Sought is the biaxial strain in the (0001) plane that brings the maximum zone-centre phonon frequency without LO shift of In2SeS (R3m) to 246.76 cm⁻¹, to within 0.80 cm⁻¹, as calculated with optB88-vdW in SIESTA. At settings other than -0.75, 0, +0.75 and +1.5 %, no runs are possible.

Run one is made at 0 % and gives 256.70 cm⁻¹. The result lies above the target. To find the direction, a second run is made at +0.75 %: 251.87 cm⁻¹. Next comes +1.5 %, the available setting nearest to +1.54 %, where a straight line through the last two runs reaches the target. It gives 246.72 cm⁻¹. The search therefore ends here, after three runs, with a result close enough to 246.76 cm⁻¹.